I looked for one of 10 crystals that contain iron with a formation energy of -0.1401 eV/atom within 0.0100 eV/atom, calculating the candidates one by one with PBE+D3(BJ) in GPAW.

The table below gives the volume per atom for each candidate, taken from earlier calculations.

```json
[
  {"candidate": "FeSe2", "structure": "Pa-3", "volume per atom (Å³)": 15.62},
  {"candidate": "NbFeAs2Cl2", "structure": "P-6m2", "volume per atom (Å³)": 17.91},
  {"candidate": "TaFeP2Br2", "structure": "P-6m2", "volume per atom (Å³)": 18.07},
  {"candidate": "FeSe2", "structure": "CdI2 type", "volume per atom (Å³)": 17.84},
  {"candidate": "TaFeP2I2", "structure": "P-6m2", "volume per atom (Å³)": 20.65},
  {"candidate": "FeS", "structure": "P4/nmm", "volume per atom (Å³)": 15.58},
  {"candidate": "FeSe2", "structure": "Pnnm", "volume per atom (Å³)": 16.18},
  {"candidate": "FeSbS4", "structure": "P-6m2", "volume per atom (Å³)": 18.89},
  {"candidate": "FeTe", "structure": "P4/nmm", "volume per atom (Å³)": 20.38},
  {"candidate": "TaFeP2Cl2", "structure": "P-6m2", "volume per atom (Å³)": 16.60}
]
```

Past results for crystals that contain iron show the volume per atom and formation energy rising together for the most part, with a larger volume per atom generally meaning a higher formation energy. That shaped the order of the search.

1. For FeSe2 (Pnnm), the first candidate, the formation energy came out as -0.4454 eV/atom.
2. Being below the target, this pointed towards a larger volume per atom, so I took FeSbS4 next, with a volume per atom of 18.89 Å³, and got -0.1371 eV/atom.

This crystal fits the target, so no further candidates needed checking.